## Identification of a crystal with a specified ionisation energy among films with (100) faces

Among 11 films with (100) faces, a crystal with an ionisation energy of 8.6 eV (tolerance 0.1 eV) was sought. Each candidate was calculated in turn with PBEsol in VASP.

The mean nearest-neighbour distance of each candidate was already known from earlier calculations and is listed below.

| candidate | crystal structure | film | mean nearest-neighbour distance (Å) |
|---|---|---|---|
| HfTiO4(100) | C2 | 4.8 Å | 1.8610 |
| TiO2(100) | P4_2/mnm | 11.5 Å | 1.8760 |
| GaPO4(100) | I-4 | 7.4 Å | 1.5901 |
| AlGa2P3(100) | Imm2 | 3.9 Å | 2.2850 |
| LaCuSO(100) | P4/nmm | 7.9 Å | 2.2531 |
| MgGeO3(100) | C2/m | 12.4 Å | 1.8123 |
| Mg2SiSnN4(100) | I-4 | 11.8 Å | 1.8688 |
| Ga3SbAs2(100) | C2 | 6.2 Å | 2.4806 |
| K2S3(100) | Cmc2_1 | 7.1 Å | 2.4836 |
| Si2CN4(100) | Aea2 | 13.8 Å | 1.4860 |
| SrHfO3(100) | I4/mcm | 11.4 Å | 2.1092 |

Earlier results for films with (100) faces showed that those with a larger mean nearest-neighbour distance mostly had a lower ionisation energy. This trend was used to choose the next candidate.

1. HfTiO4(100) was calculated first. Its ionisation energy came out at 8.0 eV.
2. The value was below the target. GaPO4(100) followed, with a smaller mean nearest-neighbour distance of 1.5901 Å, and yielded 8.6 eV.

The requirement was met, and no further crystals were examined.